For Nb2AsP (Cm), we are looking for the strain along [100] under uniaxial stress that gives a volume per atom of 16.515 Å³ within 0.020 Å³. Each run is a PET-MAD-S 1.6 calculation in UPET. We can carry out the calculations at -4.5, -3, -1.5 and 0 %, and at no other settings.

Starting from 0 %, we get 16.756 Å³. So far the result is too high. Since stretching a crystal usually gives it more volume, we moved to -1.5 % next, and that gave 16.638 Å³. Drawing a straight line through the last two results puts the target near -3.1 %. We ran the closest available setting, -3 %, and got 16.512 Å³. This is close enough to the target of 16.515 Å³, and we stop after three runs.